We want the strain along [001] under uniaxial stress at which the transverse strain of AlCoAg (I4mm) reaches 0.312 %, within 0.060 %. PBE calculations in VASP answer this. Our data set gives results at -1.6, -0.8, +0.8 and +1.6 % only.

Run one uses -1.6 % and yields 0.604 %. Here a crystal that is stretched in one direction usually shrinks across it. Our result is too high, so +0.8 % is the sensible next step. It yields -0.297 %.

The last two runs give a linear estimate of about -0.82 %. We choose -0.8 %, the closest setting, and find 0.300 %. This meets the target of 0.312 %. The search ends.